Among 11 crystals of space group Pm, which one has a minimum direct gap of 1.0 eV to within 0.1 eV? I find out by calculating candidates one by one with PW91, in GPAW. Before these calculations I relaxed the crystal structures with a different method, PBE. For every candidate I already have the mean atomic mass, as the following table shows.

| candidate | mean atomic mass (u) |
|---|---|
| Mg3Cd5O8 | 47.68 |
| Ge2TeS | 76.23 |
| Cd4Te2SeS | 101.98 |
| Hf5GeN8 | 76.94 |
| ZnCd3Se3S | 83.95 |
| SrZrSnPbO6 | 60.07 |
| Zn2CdSnO4 | 53.23 |
| Na2SbH2Cl | 34.20 |
| Mg3Zn4CdO8 | 35.93 |
| Mg3Zn5O8 | 32.99 |
| Si3Ge3N8 | 29.59 |

I choose candidates with the help of earlier results for crystals of space group Pm: in these, the mean atomic mass and the minimum direct gap mostly move in opposite directions, so a higher mean atomic mass points to a smaller minimum direct gap.

A first calculation, for Si3Ge3N8, gives a minimum direct gap of 3.1 eV. Since the result lies above the target, I choose a candidate with a higher mean atomic mass. It is Hf5GeN8 (76.94 u), and the result is 1.3 eV. On a straight line through the last two results the target lies at a mean atomic mass of about 84.83 u, so I go to ZnCd3Se3S, which comes nearest among the rest at 83.95 u. It yields 0.6 eV. After three runs, I have not found a suitable crystal. The results and the search rule place the mean atomic mass of the wanted crystal between 76.94 u and 83.95 u, and no candidate left untried lies in that interval. The nearest value I obtained was 1.3 eV, for Hf5GeN8.